**Which biaxial strain in the (0001) plane gives the density we want for MgZnCdS3 (P3m1)**

Goal: find the biaxial strain in the (0001) plane that brings the density of MgZnCdS3 (P3m1) to 3.65 g/cm³, give or take 0.01 g/cm³. Method: PBE, code: GPAW 26.7.0. The setup allows runs at -1.2, 0, +1.2 and +2.4 % and at nothing in between.

A first calculation at +2.4 % yields 3.49 g/cm³.

The value so far is too low. Since stretching a crystal usually lowers its density, the next setting to try is 0 %, which gives 3.59 g/cm³.

Drawing a straight line through the last two points puts the target near -1.4 %. So we go to -1.2 %, which gives 3.65 g/cm³.

That meets the target of 3.65 g/cm³ within the tolerance, so no further runs are needed.

All runs from the steps above are gathered here in order of execution.

| strain (%) | density (g/cm³) |
|---|---|
| 2.4 | 3.49 |
| 0 | 3.59 |
| -1.2 | 3.65 |